This entry identifies which of 10 crystals of three elements has an estimated Vickers hardness of 6.8 GPa, within 0.9 GPa. It calculates the estimated Vickers hardness for one candidate at a time with PET-OMAD-S in UPET. For each candidate, the volume per atom is already known from earlier calculations:

\begin{tabular}{lr}
\hline
candidate & volume per atom (Å³) \\
\hline
Ga7Sb6As (R3m) & 27.67 \\
AlB4As5 (Imm2) & 15.21 \\
AlIn3As4 (I-42m) & 26.78 \\
GaIn4As5 (Imm2) & 27.10 \\
B2AsN (P-4m2) & 9.51 \\
GaB2N3 (Imm2) & 7.40 \\
B4AsP3 (Cm) & 12.07 \\
Al2AsP (P2\_13) & 19.76 \\
GaIn3P4 (P-43m) & 24.02 \\
B2PN (Cm) & 8.65 \\
\hline
\end{tabular}

In earlier results for crystals of three elements, the estimated Vickers hardness is mostly lower when the volume per atom is larger. The candidates are chosen with this in mind. A calculation for B2PN, the first candidate, gives an estimated Vickers hardness of 26.9 GPa. Since the value lies above the target, the search picks AlIn3As4, whose volume per atom of 26.78 Å³ is larger. It gives 4.0 GPa. A straight line through the last two results reaches the target at a volume per atom near 24.56 Å³. Nearest among those left is GaIn3P4 (24.02 Å³), with a result of 4.9 GPa. A linear estimate from the last two results places the target near a volume per atom of 18.19 Å³. The closest candidate left is Al2AsP, at 19.76 Å³, which yields 6.2 GPa. The search ends here, after four runs, with this crystal as the answer.